Data for crystals of three elements: locating a given maximum zone-centre phonon frequency without LO shift

This section records a search among 12 crystals of three elements for one with a maximum zone-centre phonon frequency without LO shift of 1353.03 cm⁻¹, with a tolerance of 40.00 cm⁻¹. Candidates are calculated one after another with PBE using VASP.

Previous calculations give the mean nearest-neighbour distance for each of the candidates. These values are set out in the table that follows.

```
candidate	structure	mean nearest-neighbour distance (Å)
KBiO3	cubic perovskite	2.317
NaNO3	R-3c	1.503
Al3BAs4	P-43m	2.285
AgNO3	R3m	1.556
Au2Ge2Te5	P-3m1	2.916
CoNiRu2	P4/mmm	2.531
CoPdSi2	P4/mmm	2.481
HfZnP2	R3m	2.440
CoNiSi	half-Heusler	2.322
Co2RhW	P4/mmm	2.601
NaSbO3	R-3	2.081
Al4Ga3As7	R3m	2.483
```

Previous work on crystals of three elements shows that a larger mean nearest-neighbour distance usually goes with a lower maximum zone-centre phonon frequency without LO shift. Within crystals of three elements, this serves as a guide when choosing which candidate to calculate.

Beginning with KBiO3, the result is 499.30 cm⁻¹.

This is too low, so the next candidate has a smaller mean nearest-neighbour distance: NaNO3, with 1.503 Å. It gives 1368.10 cm⁻¹.

The search therefore ends here, after two runs, with this crystal as the answer.